Sought is a crystal among 11 crystals of space group Pmn2_1 whose minimum direct gap lies within 0.100 eV of 1.111 eV. Calculations use r2SCAN in VASP, one candidate after another. The mean nearest-neighbour distance of each candidate is known from earlier calculations:

```
candidate  mean nearest-neighbour distance (Å)
WSnO5                                    1.882
LaSc2AlO6                                1.951
LaAlBi2O6                                1.976
Cu2ZnSnS4                                2.316
CdSnO2                                   2.252
ZnCdTe2                                  2.694
CdCu2GeS4                                2.295
YTi2AgO6                                 1.993
ZrSiO4                                   1.859
GaInP2                                   2.402
IrGeP                                    2.360
```

Among crystals of space group Pmn2_1, a larger mean nearest-neighbour distance has mostly gone with a smaller minimum direct gap in earlier results, so the search uses this as a guide. First comes ZrSiO4. Its minimum direct gap is 3.066 eV. Above the target: a larger mean nearest-neighbour distance is needed, and Cu2ZnSnS4, at 2.316 Å, gives 0.424 eV. The straight line through the last two points meets the target at a mean nearest-neighbour distance near 2.197 Å. The candidate closest to this is CdSnO2 (2.252 Å): 1.064 eV. Since this result meets the target within the tolerance, this crystal is the answer.